The aim of this series is to determine at which share of Si replaced by Sn the transverse speed of sound of SiGe (zinc blende) reaches 2.474 km/s, within 0.050 km/s. Calculations with PBE in the unnamed code are used to answer this. The available settings are limited to 0, 25, 50, 75 and 100 %, and calculations at intermediate values are not possible.

The initial run was made at 75 % and produced 2.564 km/s. The value exceeds the target, but from one run it cannot be told which way to go. A second calculation at 25 % was carried out for this reason and yielded 3.287 km/s. The last step went in the wrong direction, so the next run was made on the other side, at 100 %. It gave 2.324 km/s. The search ends without a setting that satisfies the tolerance. The target of 2.474 km/s falls between the results for the adjacent settings 75 % and 100 %, and both remain outside the tolerance. Of these, 75 % comes closest, giving 2.564 km/s. A straight line between the two results would reach the target at about 84 %.